### Finding the pressure that gives ZrCr3N4 (Cmmm) a wanted lattice parameter c

At which pressure does the lattice parameter c of ZrCr3N4 (Cmmm) reach 3.0532 Å, within 0.0020 Å? This is answered with PBE calculations in VASP 6.6.1. The calculations are limited to 0, 3, 6 and 9 GPa, and no other settings are possible.

The first run, at 9 GPa, gives 3.0406 Å.

So far the result is too low. From physics we know that pressure usually shortens the lattice parameters. Following that, the next run is at 3 GPa, which gives 3.0640 Å.

From the last two results, a straight line meets the target at roughly 5.8 GPa. The run at 6 GPa, the closest available, gives 3.0522 Å.

With this, the target 3.0532 Å is met within the tolerance. The search is complete.